At what pressure does Ge3C2 (Imm2) reach a mean nearest-neighbour distance of 2.065 Å, within 0.003 Å? Calculations with rev-vdW-DF2 in Quantum ESPRESSO 7.5 can answer that, as follows. Of all the settings one might want, only 0, 4, 8 and 16 GPa can actually be computed.

A first run at 0 GPa comes out at 2.085 Å. Here it helps to recall that pressure usually brings the atoms closer together. The value is currently too high, so the next run uses 8 GPa and gives 2.048 Å. Drawing a straight line through the last two points puts the target near 4.3 GPa. I used 4 GPa, the closest available setting, and got 2.064 Å. That falls within the tolerance around the target, which ends the search.